### Which of the crystals of space group P3m1 that contain sulfur has the wanted density

The target is a density of 6.2 g/cm³, with a tolerance of 0.2 g/cm³. The candidates are 14 crystals of space group P3m1 that contain sulfur. The density comes from rev-vdW-DF2 calculations in VASP 6.6.1, one crystal at a time. The table below gives the known mean atomic mass of every candidate.

| candidate | mean atomic mass (u) |
|---|---|
| TaSn2Se4S2 | 88.71 |
| Zr2TiSe3S3 | 62.60 |
| BiSbS3 | 85.38 |
| W2TeSeS2 | 106.40 |
| ReWTe3S | 130.82 |
| MoSnTe2S2 | 89.00 |
| TiWTe2S2 | 91.84 |
| Ca3SiS | 36.08 |
| Ti4TeSe4S3 | 60.93 |
| Ga7InSe7S | 74.23 |
| ReMoSeS3 | 76.22 |
| Ti3MoSe6S2 | 64.79 |
| ZrTiVS6 | 42.49 |
| Re2TeSe2S | 115.00 |

For crystals of space group P3m1 that contain sulfur, the mean atomic mass and the density mostly rise together. Earlier results show this. The choice of the next candidate follows it. The first candidate is TiWTe2S2. Its density comes out at 6.9 g/cm³. Above the target. The search turns to BiSbS3, whose mean atomic mass is 85.38 u, a lower value. Its result is 5.5 g/cm³. By a straight line through the last two results, the target lies at a mean atomic mass of about 88.61 u. Among those not yet calculated, TaSn2Se4S2 is closest, with 88.71 u. Its result is 6.2 g/cm³. The search ends with this crystal, after three runs. Its result is within the tolerance.